Exercise: screening crystals of space group R-3m that contain oxygen for a target volume per atom

We are given 13 crystals of space group R-3m that contain oxygen. We look for one whose volume per atom equals 14.4 Å³ to within 0.2 Å³. Each candidate is calculated separately with PBE+U in VASP 6.6.1.

The table below gives the known mean atomic mass of every candidate.

| candidate | mean atomic mass (u) |
|---|---|
| V2CrFe3O8 | 32 |
| Ba2NiTeO6 | 56 |
| Cr3GaCu2O8 | 34 |
| Li2Fe3AsO8 | 27 |
| Cr3Co2NiO8 | 33 |
| Eu5ZrSn4O15 | 63 |
| V3NiAg2O8 | 40 |
| Pr3Mn2Sb3O14 | 51 |
| Cr2Co3BiO8 | 44 |
| Y3Mn4BiO14 | 42 |
| MnPbO2 | 74 |
| TaCr3Tl2O8 | 62 |
| Li2Mn3FeO8 | 26 |

We can use a trend found in earlier results for crystals of space group R-3m that contain oxygen. In these crystals, the volume per atom is mostly larger where the mean atomic mass is higher. That guides our choice. We start with Pr3Mn2Sb3O14. The calculation gives 13.6 Å³. That value is too low. A higher mean atomic mass should help, so we try Ba2NiTeO6 (56 u). The result is 14.4 Å³. That is close enough to 14.4 Å³. This crystal is our answer.